## Identifying a crystal with the required mean nearest-neighbour distance from among crystals of space group R32 that contain oxygen

Which of 15 crystals of space group R32 that contain oxygen has a mean nearest-neighbour distance of 2.19 Å, within 0.02 Å? Candidates are calculated one by one, using PBE in VASP.

The candidates and their known mean atomic masses are listed below.

| candidate | mean atomic mass (u) |
|---|---|
| LiFe2CuO6 | 27.82 |
| LaAl2BiO6 | 49.78 |
| LaTiAl2O6 | 33.67 |
| LaIn3B4O12 | 35.93 |
| Be2TlBO3F2 | 35.47 |
| LaYFe2O6 | 43.55 |
| Al3InO6 | 29.18 |
| LaFe2SbO6 | 46.84 |
| LiPC2O6 | 15.79 |
| ScGa3B4O12 | 24.47 |
| LaLu2YO6 | 67.38 |
| LaGa2BiO6 | 58.33 |
| BaSc2HfO6 | 50.17 |
| KBe2BH2O3 | 13.11 |
| MgSiO3 | 20.08 |

Among crystals of space group R32 that contain oxygen, a higher mean atomic mass has generally gone with a larger mean nearest-neighbour distance in earlier results, and the search is steered accordingly.

Starting with BaSc2HfO6, the mean nearest-neighbour distance comes out at 2.07 Å. Next comes LaGa2BiO6, chosen for its higher mean atomic mass of 58.33 u because the last result was too low, and it yields 2.08 Å. The value falls short of the target. We therefore moved to LaLu2YO6, whose mean atomic mass is higher at 67.38 u, and obtained 2.20 Å. This crystal fits the target, and the search stops here.